The task is to identify which of 13 crystals that contain strontium has a formation energy of -0.5312 eV/atom, within 0.1000 eV/atom. The formation energy is calculated with PBE in VASP, one candidate at a time.

The mean atomic mass of each candidate is already known and is listed below.

| candidate | structure | mean atomic mass (u) |
|---|---|---|
| BaSrTi2O6 | Cm | 42 |
| SrTi2PbO6 | Imm2 | 49 |
| SrMnPt | Pmc2_1 | 113 |
| BaSrZr2O6 | Pmm2 | 50 |
| Sr4In2PN | Amm2 | 78 |
| SrSnO3 | Cmcm | 51 |
| SrAg4TeC | R3m | 94 |
| SrCr2Ga3 | Cmcm | 67 |
| Sr3MgNb2O9 | P-3m1 | 41 |
| Sr3Zr2NbO9 | P-3m1 | 45 |
| BaSrCa2Nb4O12 | I4mm | 43 |
| SrMg2 | cubic Laves | 45 |
| SrNbTlWO6 | F-43m | 66 |

Earlier results for crystals that contain strontium show that those with a higher mean atomic mass mostly have a higher formation energy. This guides the choice of candidates.

Starting with SrSnO3, one obtains a formation energy of -2.1724 eV/atom. This is too low, so a crystal with a higher mean atomic mass is taken next. The choice is Sr4In2PN, with a mean atomic mass of 78 u, and it gives -0.5676 eV/atom. Sr4In2PN meets the target with -0.5676 eV/atom, after two runs.